### NbCrSiC (R3m): adjusting biaxial strain in the (0001) plane to reach a wanted mean nearest-neighbour distance

We want to find the biaxial strain in the (0001) plane at which NbCrSiC (R3m) has a mean nearest-neighbour distance of 2.193 Å, within 0.001 Å. The runs are done with PET-OMat-S, using UPET. It is worth stating the constraint explicitly: the only settings available for runs are -2.4, -1.6, -0.8 and 0 %.

The first run, at -2.4 %, gives 2.183 Å.

The value so far is too low. Since stretching a crystal usually moves its atoms apart, the next setting should lie on the side this indicates, and so we take -1.6 %, which gives 2.186 Å.

A straight line through the last two runs reaches the target at about +0.27 %. The nearest available setting is 0 %, and it gives 2.193 Å.

With this the target of 2.193 Å is reached within the tolerance, and the search ends after three runs.

In order of execution, the runs discussed so far are summarised below.

\begin{tabular}{lr}
\hline
strain (\%) & mean nearest-neighbour distance (Å) \\
\hline
-2.4 & 2.183 \\
-1.6 & 2.186 \\
0 & 2.193 \\
\hline
\end{tabular}